# Finding the strain along [1-100] under uniaxial stress at which AlGa2In2As5 (R3m) reaches a target mean nearest-neighbour distance

Using VASP 6.6.1 with PBE, we search for the strain along [1-100] under uniaxial stress that gives AlGa2In2As5 (R3m) a mean nearest-neighbour distance of 2.5245 Å, accepting any result within 0.0006 Å of this value. The setup permits computations at -2, -1, 0, +1 and +2 %, and no further settings are included in the series.

The search opens with a run at 0 %, which gives 2.5229 Å. As the current result is too low and stretching a crystal usually moves its atoms apart, the search continues on the side this indicates, with +2 %. That run gives 2.5260 Å. A straight line through the last two runs reaches the target at about +1.0 %. The nearest available setting is +1 %, and there the calculation gives 2.5244 Å. With 2.5244 Å at +1 %, the target of 2.5245 Å is met, and the search ends after three runs.